# Finding the biaxial strain in the (0001) plane at which AlInP2 (R3m) reaches a target mean nearest-neighbour distance

At which biaxial strain in the (0001) plane does the mean nearest-neighbour distance of AlInP2 (R3m) reach 2.3766 Å, within 0.0020 Å? We answer this with PBEsol+D3(BJ) calculations in GPAW. You can only run the calculation at the following settings: -4.5, -3, -1.5 and 0 %.

At -3 %, the first calculation gives 2.3657 Å. At this point the result is too low, and stretching a crystal usually moves its atoms apart. The search therefore continues with 0 %, which yields 2.3883 Å.

Drawing a straight line through the last two results, we expect the target at about -1.6 %. We run at the closest available setting, -1.5 %, and get 2.3768 Å. This lies within the tolerance of the target, so no further runs are needed.